The task was to find, by calculation with SevenNet-l3i5 in SevenNet, the pressure at which LiCuPbN2 (P-4m2) has a density of 8.07 g/cm³ within 0.04 g/cm³. I should say that runs are possible at 0, 4, 8 and 12 GPa and at nothing in between.

The first run was at 0 GPa, with a result of 7.47 g/cm³. Up to now the value is too low. It is known that pressure raises the density. Following that, the search moves on to 4 GPa, where the result is 7.79 g/cm³. A linear estimate from the last two runs gives about 7.5 GPa. The next run was therefore at 8 GPa, the nearest available setting, with a result of 8.07 g/cm³. That meets the target within the tolerance, so there was no need to go further. In all, the search used three runs.